Our aim is a lattice parameter a of 4.0924 Å for TiCu2PbO4 (I-4m2), within 0.0030 Å. The setting to vary is the pressure, and each run is a PBE calculation in GPAW 26.7.0. Runs can be done at 0, 5, 10 and 20 GPa, but not at any setting in between or beyond.

We start at 0 GPa and get 4.1479 Å. The current result is too high. Given that pressure usually shortens the lattice parameters, the setting 5 GPa is the sensible next step, and it yields 4.1307 Å. Drawing a straight line through the last two points puts the target near 16.1 GPa, so we run at 20 GPa, the closest setting available, and get 4.0930 Å. That meets the target of 4.0924 Å. The search is complete after three runs.